# Which shear strain between [001] and [110] gives GaAs (zinc blende) the mean nearest-neighbour distance we want

The question here is at which shear strain between [001] and [110] the mean nearest-neighbour distance of GaAs (zinc blende) reaches 2.475 Å, within 0.002 Å. We answer it with GFN1-xTB calculations in tblite 0.8.0. Runs can only be done at the following settings: 0, +2.25, +4.5 and +6.75 %.

The first result, at 0 %, is 2.501 Å.

The first run already used the setting at one end of the range, and the result came out too high. That leaves only the settings on one side, so the next run uses +4.5 %, which gives 2.476 Å.

The target of 2.475 Å is met within the tolerance, and the search ends here.